### Screening crystals that contain sodium for a target maximum zone-centre phonon frequency without LO shift

The question is which of 12 crystals that contain sodium has a maximum zone-centre phonon frequency without LO shift of 782 cm⁻¹, to within 30 cm⁻¹. Candidates are calculated one after the other with PBEsol in the unnamed code. Earlier calculations give the bulk modulus of each candidate. The values are listed below.

| candidate | structure | bulk modulus (GPa) |
|---|---|---|
| NaCu2 | cubic Laves | 71.1 |
| KNaTa2O6 | P4/mmm | 204.6 |
| NaZnGe | P4/nmm | 37.6 |
| NaHf2BiO6 | R3 | 122.7 |
| Na2TaNbO6 | P4/mmm | 200.2 |
| NaIn2 | P6_3/mmc | 28.1 |
| NaNi2 | cubic Laves | 98.8 |
| Na6CdBr8 | Fm-3m | 17.9 |
| K2Na3I5 | I4/mmm | 14.3 |
| NaAuO | Cmme | 47.1 |
| NaIn2 | P6/mmm | 31.2 |
| NaGaS2 | I-42d | 35.8 |

Among crystals that contain sodium, the bulk modulus and the maximum zone-centre phonon frequency without LO shift mostly rise together, according to earlier results. The search uses this relation.

The calculation begins with NaCu2 and yields 251 cm⁻¹. The value falls short of the target, so the search moves to a higher bulk modulus. The next candidate, KNaTa2O6, has 204.6 GPa. It yields 872 cm⁻¹. A straight line through the last two results puts the target at a bulk modulus of about 185.3 GPa. Of the remaining candidates, Na2TaNbO6 comes nearest, with 200.2 GPa. It gives 880 cm⁻¹. Contrary to the expected trend, Na2TaNbO6 takes the value further from the target. This shows that the bulk modulus is not the only factor. The search continues. Since the result is too high, a candidate with a lower bulk modulus is chosen. NaHf2BiO6 has a bulk modulus of 122.7 GPa and gives 782 cm⁻¹. With this result the sought crystal is found. The search is complete.